### Finding the volume per atom that gives C (fcc) the wanted pressure

For C (fcc), I searched for the volume per atom that gives a pressure of −12.3 GPa, within 2.0 GPa. The runs used RPBE in VASP. Any run would have to use one of 6.585, 7.183, 7.483, 7.782 and 8.381 Å³.

The first run, at 7.183 Å³, gives 6.1 GPa. Right now the value is too high. Since a smaller volume means a higher pressure, I moved to 7.483 Å³. The value there is −0.2 GPa. The linear estimate from the last two runs is about 8.06 Å³. I used 7.782 Å³, the closest setting, and got −5.4 GPa. From the last two runs, a linear estimate gives about 8.18 Å³. The closest available choice is 8.381 Å³. The result there is −13.2 GPa. This is close enough to −12.3 GPa. The search ends after four runs.